The minimum direct gap of MgGeO3 (I4/mcm) and the pressure needed to reach a given value

The question for MgGeO3 (I4/mcm) is this: at which pressure does its minimum direct gap come to 2.14 eV, within 0.03 eV? Calculations with LDA in SIESTA will tell us. The starting point for these calculations was a set of structures already relaxed with PBE. We should keep in mind that runs are possible only at 0, 2.5, 5, 7.5 and 10 GPa.

Starting at 0 GPa, we obtain 1.96 eV. A value that is too low at an end of the range tells us which way to go, since settings exist on one side only. The next step is 5 GPa, and this run gives 2.28 eV.

If we draw a straight line through the last two results, it meets the target at roughly 2.8 GPa. We therefore run at 2.5 GPa, the closest setting available, and obtain 2.12 eV. That falls within the tolerance, so no further runs are needed, and the search is complete after three runs.